Goal: a minimum direct gap of 3.315 eV, within 0.100 eV, among 14 films that contain lutetium. Method PBE, program VASP 6.6.1, one crystal per run. Earlier calculations give the following mean nearest-neighbour distance for the candidates.

| candidate | crystal structure | film | mean nearest-neighbour distance (Å) |
|---|---|---|---|
| La3LuO6(11-20) | P3m1 | 5.8 Å | 2.21 |
| Na2LaLuS4(010) | C2/m | 6.1 Å | 2.70 |
| LuTiClO3(100) | C2/m | 9.5 Å | 2.04 |
| LuF3(11-20) | P-3m1 | 5.8 Å | 2.13 |
| LuY2Ni3Sb3(11-20) | P3m1 | 4.5 Å | 2.54 |
| LaLu2YO6(11-20) | – | 8 Å, Y at the surface | 2.16 |
| LuYBiAs(11-20) | R3m | 4.2 Å | 2.79 |
| LaLuS3(100) | P2_1/m | 6.9 Å | 2.64 |
| CsRbLu2Se4(010) | C2/m | 6.3 Å | 2.94 |
| Lu2O3(0001) | P-3m1 | 17.3 Å | 2.22 |
| LaLu2AlO6(11-20) | – | 8 Å, Al at the surface | 1.96 |
| LuTaO4(010) | Pc | 10.2 Å | 1.95 |
| RbLuSe2(11-20) | R-3m | 6.2 Å | 2.91 |
| LuYV2O8(100) | I-4m2 | 3.6 Å | 1.81 |

Previous results for films that contain lutetium: larger mean nearest-neighbour distance, mostly smaller minimum direct gap. Used to order the candidates.

The first candidate, LaLuS3(100), gives 2.377 eV. Below target, so smaller mean nearest-neighbour distance next: LuY2Ni3Sb3(11-20), mean nearest-neighbour distance 2.54 Å, gives 0.319 eV. Away from the target with LuY2Ni3Sb3(11-20), contrary to what mean nearest-neighbour distance suggested. Continuing the search. To bring the result up, LuYV2O8(100) is calculated next, with a smaller mean nearest-neighbour distance of 1.81 Å. It gives 3.382 eV. Accepted as the crystal looked for. Total: three runs.